Which of 15 crystals of space group I-4 has a band gap of 2.7 eV, within 0.1 eV? The band gap is calculated for one candidate at a time with PBE in GPAW. The crystal structures used here were relaxed beforehand with PBEsol. For all candidates, the mean atomic mass is available before the search begins. The values are as follows.

| candidate | mean atomic mass (u) |
|---|---|
| BaZrHfPbO6 | 71.0 |
| LiLaMo2O8 | 38.8 |
| BaW2PbO8 | 70.0 |
| LiIn2AgSe4 | 82.5 |
| HfTiGe2O8 | 41.6 |
| VBO4 | 21.0 |
| GaNO4 | 24.6 |
| Ga4InSb5 | 100.3 |
| SrZrHfPbO6 | 66.1 |
| CaMgTe2Se8 | 79.3 |
| Zn4SiGeO8 | 35.0 |
| AlGa4Sb5 | 91.5 |
| SiGeS4 | 38.2 |
| LiIn2AuSe4 | 93.7 |
| Cr2AgBiO8 | 45.7 |

The choice of candidates is guided by earlier results for crystals of space group I-4: there, a higher mean atomic mass mostly comes with a smaller band gap.

Starting with LiIn2AgSe4, the calculated band gap is 0.9 eV. The result is below the target. The search therefore moves to a crystal with a lower mean atomic mass, Cr2AgBiO8 (45.7 u), which gives 1.3 eV. Since the value is too low, a candidate with a lower mean atomic mass is chosen next. This is VBO4, whose mean atomic mass is 21.0 u, and its result is 2.9 eV. From the last two points, a straight line predicts a mean atomic mass of roughly 24.1 u. The nearest remaining crystal is GaNO4, with 24.6 u. It yields 4.3 eV. The value for GaNO4 went in the wrong direction, despite what the mean atomic mass suggested. The mean atomic mass alone does not fix the result, so the search carries on. Since the value is too high, a candidate with a higher mean atomic mass is chosen next. This is HfTiGe2O8, whose mean atomic mass is 41.6 u, and its result is 2.7 eV. This crystal is the one that was looked for, so the search ends here.